Using Quantum ESPRESSO with PBE, we search for the share of O replaced by F at which the distance to the site's neighbours of TiSiO4 (Cmmm) equals 2.0844 Å within 0.0020 Å. Calculations are possible at 0, 6.25, 12.5 and 25 %, but not at any setting in between.

We start at 25 %, which gives 2.0958 Å. At the extreme setting the value is too high. With no setting further out to try, the search has to continue on the opposite side, and 6.25 % is the next candidate. Its result is 2.0795 Å. A linear estimate from the last two runs puts the target at about 11.9 %. The nearest setting we can use is 12.5 %, giving 2.0846 Å. That is within the tolerance, so the search finishes after three runs.

The table below lists every run described above, in the order in which they were carried out.

```
share replaced (%),mean distance to neighbours (Å)
25,2.0958
6.25,2.0795
12.5,2.0846
```